Task: find the biaxial strain in the (0001) plane at which MoP (WC type) has a Fermi velocity of 6.302 ×10⁵ m/s ± 0.030 ×10⁵ m/s, using PBE in GPAW 26.7.0. No setting other than -2.25, -1.5, -0.75 and 0 % can be run.

We start at 0 % and obtain 5.928 ×10⁵ m/s. The first run used an end setting of the range and its result was too low, so only settings on one side remain. The next is −1.5 %, which gives 6.312 ×10⁵ m/s. That meets the target 6.302 ×10⁵ m/s within the tolerance. Search complete after two runs.